The question is simple to state: what share of Al replaced by In gives AlAg (WC type) a mean nearest-neighbour distance of 2.7917 Å, to within 0.0100 Å? Calculations with PBE in VASP 6.6.1 provide the answer. The settings at which I am able to carry out runs are 0, 25, 50, 75 and 100 %.

I start with a run at 50 % and obtain 2.8586 Å. The value so far is too high, but I do not yet know which way to go. A second run at 0 % gives 2.7955 Å. That meets the tolerance, and the search is complete.